Calculations with LDA, run in GPAW 26.7.0, are used here to find the pressure that brings the density of states at the Fermi level of VMoSe3S (P3m1) to 0.562 states/eV per atom within 0.005 states/eV per atom. Before these calculations, the crystal structures had been relaxed with PBE+D3(BJ). Here the choice is restricted: a run can be set up at 0, 1, 2 and 3 GPa, but nowhere else.

The first run, at 3 GPa, gives 0.615 states/eV per atom. With the first run at a limit of the range and its value too high, the remaining candidates all lie on one side. Trying 1 GPa next gives 0.563 states/eV per atom. Close enough: the search is complete.